## Screening crystals of space group I422 for a target lattice parameter a

Among 10 crystals of space group I422, the workflow seeks one with a lattice parameter a within 0.09 Å of 5.33 Å, calculating the lattice parameter a with SevenNet-0 in SevenNet for one candidate at a time. The mean atomic mass of each candidate is already known:

\begin{tabular}{lr}
\hline
candidate & mean atomic mass (u) \\
\hline
HgRhPb4 & 189 \\
ZnCdCu2F8 & 38 \\
YGa3Te4 & 101 \\
MnRuSn4 & 105 \\
CaPbB4C4 & 34 \\
In4CuAg & 105 \\
Al4CuPt & 61 \\
NiHgPb4 & 181 \\
Al4CuIr & 61 \\
CoHgPb4 & 181 \\
\hline
\end{tabular}

In earlier results on crystals of space group I422, mean atomic masses and lattice parameters a mostly rise together, a higher mean atomic mass going with a larger lattice parameter a. The search relies on this.

Run 1: MnRuSn4, giving 6.53 Å. To lower the result, ZnCdCu2F8 is tried, with a lower mean atomic mass of 38 u. It gives 5.31 Å. This crystal is the one sought, and the search ends.